Target: a strain normal to the plane of 1.21 % for Li6HS2I (C2), within 0.30 %. Parameter: biaxial strain in the (001) plane. Method: MACE-MPA-0 in MACE. Runs are limited to -3, -1.5, +1.5 and +3 %.

The first run, at +3 %, gives -2.44 %.

The last value is too low. Because a crystal that is stretched in a plane usually gets thinner across it, the search moves to +1.5 %. The result there is -1.26 %.

A straight line through the last two runs reaches the target at about -1.6 %. The nearest available setting is -1.5 %, which gives 1.36 %.

The deviation from the target is within the tolerance, which ends the search.